Among 9 crystals that contain selenium, we look for an effective hole mass of 0.471 mₑ, within 0.008 mₑ. The effective hole mass of each candidate is calculated in turn, with r2SCAN in VASP 6.6.1.

The following table gives the minimum direct gap for each candidate, as obtained in earlier calculations.

| candidate | minimum direct gap (eV) |
|---|---|
| Ca5Se4S (Immm) | 2.8 |
| BeCd4Te3Se2 (Cm) | 1.1 |
| Zr2Sn2SeS7 (Cm) | 0.6 |
| Pb5TeSe2S2 (I-4m2) | 0.8 |
| Cd3Se2S (Cmc2_1) | 1.3 |
| MgCdSeS (Pmm2) | 2.2 |
| Ge4Sn3Te6Se (Cm) | 0.5 |
| In3AgP2Se2 (P-4m2) | 0.4 |
| Zn4Te2SeS (Cm) | 1.4 |

Among crystals that contain selenium, a larger minimum direct gap has mostly gone with a larger effective hole mass in earlier results. This tells us where to look first.

1. For In3AgP2Se2, our first candidate, the calculation gives 0.169 mₑ.
2. Too low. We therefore choose MgCdSeS, with a larger minimum direct gap of 2.2 eV, and obtain 0.473 mₑ.

This crystal is the one we were looking for, since its result lies within the tolerance of the target.